The maximum zone-centre phonon frequency without LO shift of 15 crystals of space group C2/m is calculated one candidate at a time, with PET-OMat-S in UPET 0.3.1, until one reaches 196.89 cm⁻¹ within 20.00 cm⁻¹. Each candidate is listed with its known mean atomic mass:

```
candidate,mean atomic mass (u)
CsYZn8,74.49
Li2VGaO4,24.82
FeCo6Pt7,126.79
Ta3Se4,122.68
Ta3CrMo2N6,72.57
Co3Ru,69.47
Hf5NbN6,89.12
Hf2Nb3C2N3,70.17
Mg4ZnPd,44.84
TiNb4N5,48.95
TaPb2BiS6,99.67
Ta2NbAl9,58.14
In2NiCu,87.97
Pb5TeS4,129.18
Zr4Hf3N7,71.32
```

Within crystals of space group C2/m, earlier results show mean atomic mass and maximum zone-centre phonon frequency without LO shift mostly moving in opposite directions, a higher mean atomic mass with a lower maximum zone-centre phonon frequency without LO shift. This guides the search.

For In2NiCu, the first candidate, the maximum zone-centre phonon frequency without LO shift is 228.06 cm⁻¹. The value lies above the target, so Hf5NbN6 is chosen for its higher mean atomic mass, 89.12 u. It yields 545.24 cm⁻¹. Contrary to the rule of thumb, the result for Hf5NbN6 moved away from the target, which shows that mean atomic mass is not all that counts. Since the value exceeds the target, the next candidate should have a higher mean atomic mass. This is Pb5TeS4, at 129.18 u, which yields 205.06 cm⁻¹. This is within the tolerance, and the search stops at this crystal after three runs.